# Finding a target band gap among crystals of three elements

Among 15 crystals of three elements, the task is to find one with a band gap of 3.9 eV, within 0.3 eV. Candidates were run with mBJ in VASP 6.6.1, one by one. The crystal structures were relaxed beforehand with PBE, a different method from the one used for the values here.

Below are the candidates with their mean atomic mass, a property known in advance.

| candidate | structure | mean atomic mass (u) |
|---|---|---|
| MgZn2O3 | Cm | 33.8 |
| MgCd4Te5 | Imm2 | 111.2 |
| YScO3 | P6_3/mmc | 36.4 |
| CsBiO2 | R-3m | 93.5 |
| Ga2InN3 | R3 | 49.4 |
| AlInO3 | C2/m | 38.0 |
| Ti3SiO8 | C2/m | 25.0 |
| AlP3O9 | Cc | 20.3 |
| AlB2N3 | Imm2 | 15.1 |
| Ge2SnN4 | R3m | 45.7 |
| Al5GaN6 | R32 | 24.1 |
| Cu2PbO2 | I4_1/amd | 73.3 |
| SnPb3S4 | Cmmm | 108.6 |
| CsAlH4 | Pnma | 27.3 |
| GaBAs2 | P-4m2 | 57.6 |

Within crystals of three elements, the mean atomic mass and the band gap have mostly moved in opposite directions in earlier results: a higher mean atomic mass, a smaller band gap. That helps decide where to look. The first candidate is GaBAs2, whose band gap comes out at 1.1 eV. The result lies below the target. We therefore moved to a lower mean atomic mass and tried AlP3O9 (20.3 u), which gives 7.9 eV. A linear estimate from the last two results points to a mean atomic mass near 42.2 u. The closest remaining candidate is Ge2SnN4, at 45.7 u, which yields 1.8 eV. A straight line through the last two results puts the target at a mean atomic mass of about 37.0 u. Of the crystals left, YScO3 comes nearest (36.4 u), and it gives 4.6 eV. Drawing a straight line through the two most recent results gives a mean atomic mass of roughly 38.7 u. Among those left, AlInO3 (38.0 u) is nearest, and its result is 3.8 eV. The search is finished: this is the crystal that was sought, found after five runs.